# Finding the thickness of a film with (11-20) faces that gives IrMo (WC type) a chosen density of states near the Fermi level

In this example we search for a value of the thickness of a film with (11-20) faces. At that value, the density of states near the Fermi level of IrMo (WC type) should be 0.903 states/eV per atom, give or take 0.006 states/eV per atom. We use SCAN in GPAW 26.7.0 for every run. The crystal structures were relaxed before these calculations. This was done with another method, PBEsol. Keep in mind that only a few settings are available. They are 5.5, 6.9, 8.3 and 9.6 Å.

Our starting point is 5.5 Å. There the calculation gives 1.027 states/eV per atom. The first run sat at one end of the range of settings, and its result came out too high. That leaves settings on one side only. The next run, at 8.3 Å, gives 1.011 states/eV per atom. The direction was correct, but the step was too small. So we try 9.6 Å. The result is 0.903 states/eV per atom. This result is within the tolerance. No more runs are needed.